Which of these 9 crystals of space group F-43m has a static permittivity of 79, within 1? Each candidate is calculated in turn, with PBEsol in VASP 6.6.1. The table lists the band gap of each candidate. The values come from earlier calculations.

```json
[
  {"candidate": "ZnAl4CdO8", "band gap (eV)": 3.20},
  {"candidate": "Si5GeN8", "band gap (eV)": 3.41},
  {"candidate": "TiSiO4", "band gap (eV)": 4.09},
  {"candidate": "HfSiO4", "band gap (eV)": 4.92},
  {"candidate": "KBaNbSnO6", "band gap (eV)": 3.19},
  {"candidate": "BaMgFeH6", "band gap (eV)": 1.34},
  {"candidate": "CaMgFeH6", "band gap (eV)": 1.51},
  {"candidate": "ScAl6GaN8", "band gap (eV)": 3.29},
  {"candidate": "MgAl4CdO8", "band gap (eV)": 3.56}
]
```

Earlier data on crystals of space group F-43m help here. Those with a larger band gap tend to have a lower static permittivity. So the band gap points to the next candidate.

The search begins with HfSiO4, whose static permittivity is 4. Since the result is too low, the next candidate has a smaller band gap. This is BaMgFeH6, with 1.34 eV. Its result: 79. This crystal matches the target 79. The search stops after two runs.